Which of these 16 films that contain cadmium has a surface energy of 0.353 J/m², within 0.020 J/m²? I calculated the surface energy one candidate at a time with r2SCAN in the unnamed code.

Here is the mean nearest-neighbour distance for each candidate, taken from earlier calculations.

```json
[
  {"candidate": "Cd3SeS2(11-20)", "crystal structure": "P-3m1", "film": "3.9 Å", "mean nearest-neighbour distance (Å)": 2.510},
  {"candidate": "Mg2ZnCd2S5(100)", "crystal structure": "Imm2", "film": "8.0 Å", "mean nearest-neighbour distance (Å)": 2.392},
  {"candidate": "MgZn2Cd3O6(10-10)", "crystal structure": "P31m", "film": "15.2 Å", "mean nearest-neighbour distance (Å)": 1.996},
  {"candidate": "CdSO4(100)", "crystal structure": "Pmn2_1", "film": "6.5 Å", "mean nearest-neighbour distance (Å)": 1.601},
  {"candidate": "CdS(110)", "crystal structure": "zinc blende", "film": "6.2 Å", "mean nearest-neighbour distance (Å)": 2.486},
  {"candidate": "Zn2CdSe3(10-10)", "crystal structure": "P6_3mc", "film": "3.5 Å", "mean nearest-neighbour distance (Å)": 2.409},
  {"candidate": "CdHgTeSe(11-20)", "crystal structure": "P3m1", "film": "4.6 Å", "mean nearest-neighbour distance (Å)": 2.623},
  {"candidate": "Mg2Cd3Te3Se2(010)", "crystal structure": "Cm", "film": "8.9 Å", "mean nearest-neighbour distance (Å)": 2.636},
  {"candidate": "CdSe(110)", "crystal structure": "rock salt", "film": "4.0 Å", "mean nearest-neighbour distance (Å)": 2.600},
  {"candidate": "CdSn2O3(100)", "crystal structure": "C2/m", "film": "4.6 Å", "mean nearest-neighbour distance (Å)": 2.081},
  {"candidate": "Mg2Zn3CdO6(10-10)", "crystal structure": "P31m", "film": "9.9 Å", "mean nearest-neighbour distance (Å)": 1.942},
  {"candidate": "CdHg2Te2Se(11-20)", "crystal structure": "P3m1", "film": "6.9 Å", "mean nearest-neighbour distance (Å)": 2.713},
  {"candidate": "CdPbAsP(010)", "crystal structure": "Cc", "film": "4.3 Å", "mean nearest-neighbour distance (Å)": 2.549},
  {"candidate": "Cd4TeS3(11-20)", "crystal structure": "R-3m", "film": "5.8 Å", "mean nearest-neighbour distance (Å)": 2.708},
  {"candidate": "Cd2SeS(110)", "crystal structure": "P4/mmm", "film": "11.0 Å", "mean nearest-neighbour distance (Å)": 2.706},
  {"candidate": "Zn3Cd3TeSe3S2(10-10)", "crystal structure": "P31m", "film": "18.9 Å", "mean nearest-neighbour distance (Å)": 2.438}
]
```

Past results on films that contain cadmium point one way. A larger mean nearest-neighbour distance usually comes with a lower surface energy, and that helps decide what to try.

CdSe(110) goes first and comes out at 0.411 J/m². That's too high, so next is a crystal with a larger mean nearest-neighbour distance: Mg2Cd3Te3Se2(010), at 2.636 Å. It gives 0.344 J/m². So this crystal is the one, and no further candidates need checking.